# A target formation energy among crystals that contain chromium

Which of 15 crystals that contain chromium has a formation energy of −0.27 eV/atom, within 0.04 eV/atom? We calculate the formation energy for one candidate at a time with PBE in SIESTA.

The mean atomic mass of each candidate is already known and is listed below.

| candidate | structure | mean atomic mass (u) |
|---|---|---|
| HfCrN2 | P-3m1 | 64.62 |
| KLaCrO4 | Cmcm | 42.00 |
| CsKCr4As4 | C2/m | 67.97 |
| NbCrW2As2 | P4mm | 110.40 |
| VCr2N3 | P-6m2 | 32.83 |
| MnCrSb2 | P-3m1 | 87.61 |
| CrMoB4 | P-6m2 | 31.86 |
| Ta3CrN4 | R-3m | 81.36 |
| NaCrWS4 | P2/m | 55.30 |
| CrAgSe2 | R3m | 79.45 |
| Zn2Cr3AlS8 | R-3m | 40.73 |
| NbCr2WN2 | P4mm | 68.13 |
| NbCrW2P2 | P4mm | 95.75 |
| TiNbCr2N2 | P4mm | 45.46 |
| Cr6AlSi | Pm-3 | 45.88 |

To choose the next candidate, we rely on a trend seen in earlier results for crystals that contain chromium: a higher mean atomic mass mostly comes with a higher formation energy. The first candidate is CrMoB4, and its formation energy comes out as −0.43 eV/atom. The result is below the target, so we pick a crystal with a higher mean atomic mass. Zn2Cr3AlS8, at 40.73 u, gives −0.91 eV/atom. With Zn2Cr3AlS8, the result went away from the target, contrary to the rule of thumb. Clearly the mean atomic mass is not the whole story, but we continue. To bring the result up, we choose HfCrN2, whose mean atomic mass is higher at 64.62 u. The calculation gives −1.06 eV/atom. The result for HfCrN2 moved away from the target, against the rule of thumb, so the mean atomic mass is not all that counts. We carry on with the search. To bring the result up, we choose NbCrW2P2, whose mean atomic mass is higher at 95.75 u. The calculation gives −0.26 eV/atom. The value agrees with the target within the tolerance, and the search is complete after four runs.